Finding a crystal with a set minimum direct gap among crystals of four elements

We are looking among 12 crystals of four elements for one with a minimum direct gap of 1.025 eV, to within 0.080 eV. Each candidate is calculated separately with r2SCAN in GPAW.

We have the mean atomic mass for all candidates in hand. Here it is.

```json
[
  {"candidate": "Zn2Cd3HgSe6", "structure": "Cm", "mean atomic mass (u)": 95.2},
  {"candidate": "Zr2SiGeO8", "structure": "C2/m", "mean atomic mass (u)": 34.3},
  {"candidate": "CaVAsO6", "structure": "Cm", "mean atomic mass (u)": 29.1},
  {"candidate": "Mg2Zn3CdO6", "structure": "Pmmm", "mean atomic mass (u)": 37.8},
  {"candidate": "AlIn5As4P2", "structure": "Pmm2", "mean atomic mass (u)": 80.2},
  {"candidate": "Pb4Te2SeS", "structure": "Pmm2", "mean atomic mass (u)": 149.4},
  {"candidate": "Sr3ZrTi2O9", "structure": "Cmmm", "mean atomic mass (u)": 39.6},
  {"candidate": "Mg2Cd6Se5S3", "structure": "Cm", "mean atomic mass (u)": 75.9},
  {"candidate": "SnPbTeSe", "structure": "R3m", "mean atomic mass (u)": 133.1},
  {"candidate": "LaAl2InO6", "structure": "R32", "mean atomic mass (u)": 40.4},
  {"candidate": "YScAl2N4", "structure": "Cm", "mean atomic mass (u)": 30.5},
  {"candidate": "ScAl2GaSb4", "structure": "Cm", "mean atomic mass (u)": 82.0}
]
```

Earlier results tell us that for crystals of four elements, the minimum direct gap is mostly smaller when the mean atomic mass is higher. That guides the choice here. The first candidate is YScAl2N4. Its minimum direct gap comes out as 2.192 eV. To bring the value down we choose a higher mean atomic mass: ScAl2GaSb4 has 82.0 u and gives 1.059 eV. That is within the tolerance, so this is the crystal we were looking for.